At which strain along [001] under uniaxial stress does Zr3HfCN3 (Amm2) reach a mean nearest-neighbour distance of 2.222 Å, to within 0.004 Å? This is settled by PBEsol calculations run in VASP. We can run at -3.6, -2.4, -1.2 and 0 %, with nothing in between.

At 0 %, the first calculation returns 2.266 Å. With the value too high and the fact that stretching a crystal usually moves its atoms apart, -1.2 % is the next setting to run. It yields 2.248 Å.

From the last two runs, a linear estimate gives roughly -2.9 %. The closest setting that can be run is -2.4 %, and it yields 2.222 Å. That is within tolerance, so the search stops here.